Which of 14 crystals that contain zinc has a transverse speed of sound of 3.967 km/s, within 0.070 km/s? To answer this, we calculated the transverse speed of sound of the candidates one at a time, with PET-OMat-S in UPET 0.3.1.

For each candidate we already had the mean atomic mass, as shown in the following table.

| candidate | mean atomic mass (u) |
|---|---|
| Zn2Cd2Te3Se (Pmm2) | 102.2 |
| ZnSiAs2 (I-42d) | 60.8 |
| ZnAg2Au (Pmm2) | 119.5 |
| ScZnAu (Cmcm) | 102.4 |
| Zn3PbTe2SeS (Cm) | 96.2 |
| HfZnO3 (R-3) | 58.4 |
| Mg2ZnCdS4 (P3m1) | 44.3 |
| ZnCuS2 (P3m1) | 48.3 |
| ZnSn3S4 (Pm-3m) | 68.7 |
| ZnHg2Se3 (C2) | 117.2 |
| Mg2ZnHg2Te5 (Cm) | 115.3 |
| Zn3Cd3TeS5 (P3m1) | 68.4 |
| NbZn2Fe (P4/mmm) | 69.9 |
| Zn4SiGe2SnN8 (P1) | 41.6 |

Earlier results for crystals that contain zinc show that those with a higher mean atomic mass mostly have a lower transverse speed of sound, and this was used to guide the choice of candidates.

The search opened with Zn3Cd3TeS5, which gave 1.998 km/s. As that fell short of the target, Zn4SiGe2SnN8 followed, a crystal with a lower mean atomic mass (41.6 u), and it gave 3.942 km/s. This is the crystal that was sought, so the search ended here after two runs.